At which biaxial strain in its plane does the ionisation energy of WTe2 (single layer) reach 4.462 eV, within 0.005 eV? We answer this with calculations using PBE+SOC in VASP. Runs are available at -1.5, -0.75, 0, +0.75 and +1.5 % and at no other settings.

To begin, we try 0 %. The result is 4.407 eV.
This falls short of the target. To find out which way to move, we make a second run at −0.75 %, which gives 4.383 eV.
A straight line through the last two runs reaches the target at about +1.72 %. The nearest available setting is +1.5 %, which gives 4.463 eV.
This is within the tolerance of the target, so the search ends here after three runs.